## Which of the films that contain scandium has the wanted density of states near the Fermi level

Which of 10 films that contain scandium has a density of states near the Fermi level of 0.526 states/eV per atom, within 0.020 states/eV per atom? We answer this by calculating the density of states near the Fermi level with r2SCAN in VASP, one candidate after the other.

For each candidate, the mean nearest-neighbour distance is already available from earlier calculations. The values are as follows.

```
candidate      crystal structure    film  mean nearest-neighbour distance (Å)
Sc3CoC4(100)                Immm   8.5 Å                                 1.84
ScZn(110)              CsCl type   7.0 Å                                 2.86
LaScGe(100)               I4/mmm   8.6 Å                                 2.93
Sc2AlSi2(100)             P4/mbm  16.4 Å                                 2.55
MgSc2Ga2(100)             P4/mbm   7.2 Å                                 2.77
ScS(110)               rock salt   3.6 Å                                 2.45
ScAgGe(10-10)              P-62m   7.9 Å                                 2.68
Sc2CO(10-10)                R-3m   4.6 Å                                 2.07
ScSn3(0001)             P6_3/mmc  11.3 Å                                 3.12
ScBC(11-20)             P6_3/mmc   7.3 Å                                 1.90
```

To choose the next candidate, the workflow relies on earlier results for films that contain scandium: in these, a larger mean nearest-neighbour distance mostly comes with a higher density of states near the Fermi level.

Our first calculation, for ScZn(110), gives a density of states near the Fermi level of 0.945 states/eV per atom.

Too high, so we choose a smaller mean nearest-neighbour distance. The next candidate is ScS(110) (2.45 Å), which gives 0.918 states/eV per atom.

That is too high, so the next candidate has a smaller mean nearest-neighbour distance: Sc3CoC4(100), with 1.84 Å. It gives 0.532 states/eV per atom.

This crystal therefore meets the target of 0.526 states/eV per atom, and the search is complete after three runs.